The study searches 12 crystals of space group C222 for one with a minimum direct gap of 7.72 eV, within 0.20 eV. We compute the minimum direct gap for one candidate after another, using PBE0@PBE in GPAW. Before these calculations, we relax the crystal structures with r2SCAN. The following table lists the mean atomic mass, known beforehand for every candidate.

<table>
<tr><th>candidate</th><th>mean atomic mass (u)</th></tr>
<tr><td>Si2SnO6</td><td>30.1</td></tr>
<tr><td>ZrGe2O6</td><td>36.9</td></tr>
<tr><td>Al2GaN3</td><td>27.6</td></tr>
<tr><td>Si2GeO6</td><td>25.0</td></tr>
<tr><td>Al6AsP5</td><td>32.6</td></tr>
<tr><td>Ge2SnO6</td><td>40.0</td></tr>
<tr><td>HfSi2O6</td><td>36.7</td></tr>
<tr><td>In6AsP5</td><td>76.6</td></tr>
<tr><td>Ga6AsP5</td><td>54.0</td></tr>
<tr><td>Si2CO6</td><td>18.2</td></tr>
<tr><td>HfSn3O8</td><td>55.2</td></tr>
<tr><td>ZrSi2O6</td><td>27.0</td></tr>
</table>

The choice follows a trend in earlier results for crystals of space group C222: a higher mean atomic mass usually comes with a smaller minimum direct gap.

For Si2CO6, the first candidate, we obtain a minimum direct gap of 8.90 eV. Since the value lies above the target, we choose a higher mean atomic mass and calculate ZrSi2O6 (27.0 u), which gives 7.78 eV. That meets the target of 7.72 eV: ZrSi2O6 gives 7.78 eV, after two runs in total.